### Matching a target minimum direct gap within a set of films that contain nitrogen

Out of 10 films that contain nitrogen, which one has a minimum direct gap of 0.92 eV, to within 0.06 eV? I calculated the candidates one by one with PBE in VASP.

Earlier calculations give the mean nearest-neighbour distance for every candidate, listed below.

```
candidate	crystal structure	film	mean nearest-neighbour distance (Å)
Sc3InN4(010)	P2_1/m	6.5 Å	2.0978
Sc4AlInN6(010)	Pmmn	14.2 Å	2.1182
LiSi2N3(110)	Cmc2_1	13.8 Å	1.7586
Al2GaP2N(100)	I-4m2	5.5 Å	2.1139
InN(10-10)	wurtzite	9.3 Å	2.1186
Al2GaAsN2(100)	P2_1	15.5 Å	2.0037
GaIn2N3(100)	I-4m2	3.4 Å	1.9663
AlBN2(010)	Cm	4.0 Å	1.5258
ScAlGaN3(010)	Imm2	6.6 Å	2.0878
Zn3Si2GeN6(10-10)	P31m	14.0 Å	1.7979
```

Earlier results show that, for films that contain nitrogen, those with a larger mean nearest-neighbour distance mostly have a smaller minimum direct gap. The choice of candidates follows this. First up is Sc4AlInN6(010), and its minimum direct gap is 0.54 eV. Since the result is too low, I moved to a crystal with a smaller mean nearest-neighbour distance, namely ScAlGaN3(010) (2.0878 Å), which gives 1.86 eV. That is too high, so the next candidate should have a larger mean nearest-neighbour distance: Al2GaP2N(100), with 2.1139 Å. It gives 0.51 eV. This is too low. Going to a smaller mean nearest-neighbour distance leads to Sc3InN4(010), at 2.0978 Å, which gives 0.94 eV. This crystal matches the target within tolerance, which ends the search.